**Matching a target surface energy within a set of films with (11-20) faces**

The task is to pick, from 12 films with (11-20) faces, a crystal whose surface energy is 0.656 J/m², within 0.100 J/m². The surface energy is computed with PET-OMAD-S in UPET 0.3.1, one candidate after another. The mean nearest-neighbour distance values below come from earlier calculations, one for each candidate.

```
candidate	crystal structure	film	mean nearest-neighbour distance (Å)
BeGeAs2(11-20)	R3m	3.8 Å	2.2555
Ga2SbP(11-20)	P3m1	4.1 Å	2.3709
Al2GaN3(11-20)	P-3m1	8.7 Å	1.9552
SnPb4Se5(11-20)	R-3m	4.3 Å	2.7956
Ti2CN(11-20)	R-3m	7.5 Å	2.0308
Mg2ZnTe2S(11-20)	P3m1	6.5 Å	2.5195
ScAlN2(11-20)	R3m	9.8 Å	1.9133
InP(11-20)	wurtzite	6.3 Å	2.5211
ZrTaC2(11-20)	R-3m	8.0 Å	2.1583
MoSiC2(11-20)	R3m	4.7 Å	1.8613
HfTaN2(11-20)	P-6m2	4.5 Å	2.0470
Pb5Se2S3(11-20)	R-3m	4.2 Å	2.7393
```

For films with (11-20) faces, earlier results show that those with a larger mean nearest-neighbour distance mostly have a lower surface energy. That helps decide which candidate to try next.

For the first calculation I took ZrTaC2(11-20). The result is 3.550 J/m². The value is above the target. A crystal with a larger mean nearest-neighbour distance is needed, so I took SnPb4Se5(11-20) (mean nearest-neighbour distance of 2.7956 Å), and it gives 0.258 J/m². The linear estimate from the last two results is a mean nearest-neighbour distance of roughly 2.7186 Å. Pb5Se2S3(11-20), with 2.7393 Å, is the closest of those left, and its result is 0.264 J/m². This is too low. Going to a smaller mean nearest-neighbour distance leads to InP(11-20), at 2.5211 Å, which gives 0.667 J/m². This crystal matches the target within tolerance, which ends the search.